### Finding the strain along [100] under uniaxial stress that gives Cd2Ge2AsP3 (C2) the wanted volume per atom

Question: which strain along [100] under uniaxial stress brings the volume per atom of Cd2Ge2AsP3 (C2) to 23.314 Å³, within 0.020 Å³? We use HSE06 calculations in the unnamed plane-wave code to find out. You can run the calculation at -2, -1, 0, +1 and +2 %, but at no other setting.

The search starts at 0 %, with a result of 23.164 Å³. With +2 % we get 23.355 Å³. We chose this setting because the last value was too low and stretching a crystal usually gives it more volume. The target lies between the results at 0 % and +2 %. So we try +1 %, which lies between them. The result is 23.259 Å³. The closest result is 23.355 Å³, from +2 %. It is still outside the tolerance. The target 23.314 Å³ lies between the results for the neighbours +1 % and +2 %. A straight line between these results crosses the target at about +1.6 %.